Using r2SCAN in the unnamed code, we look for a crystal with a substitution energy of 7.640 eV, within 0.300 eV, among 9 lead-doped crystals. The candidates are calculated one by one. From earlier calculations we already know the distance to the site's neighbours of every candidate. Here they are:

\begin{tabular}{lrrr}
\hline
candidate & crystal structure & defect & mean distance to neighbours (Å) \\
\hline
Nb3In & Pm-3n & Pb-doped, cell of 32 atoms & 2.99 \\
Sc3AlN4 & R-3m & Pb-doped, cell of 32 atoms & 2.29 \\
ZnGeAs2 & I-42d & Pb-doped, cell of 40 atoms & 2.67 \\
Sc3InN & Pm-3m & Pb-doped, cell of 35 atoms & 3.17 \\
InPd3 & I4/mmm & Pb-doped, cell of 32 atoms & 2.86 \\
Al3Ni2 & P-3m1 & Pb-doped, cell of 30 atoms & 2.79 \\
SrCuAs & P6\_3/mmc & Pb-doped, cell of 24 atoms & 2.78 \\
MnAl12 & Im-3 & Pb-doped, cell of 26 atoms & 2.91 \\
TiNb3N4 & Imm2 & Pb-doped, cell of 32 atoms & 2.43 \\
\hline
\end{tabular}

Earlier results tell us something useful here: among lead-doped crystals, the substitution energy is mostly lower when the distance to the site's neighbours is larger. The choice of candidates follows this trend.

1. Starting with Pb-doped MnAl12, we get a substitution energy of 1.632 eV.
2. Too low. Next is Pb-doped TiNb3N4, whose distance to the site's neighbours is smaller, at 2.43 Å. Its result is 7.551 eV.

That is close enough to the target of 7.640 eV, so the search ends with this crystal after two runs.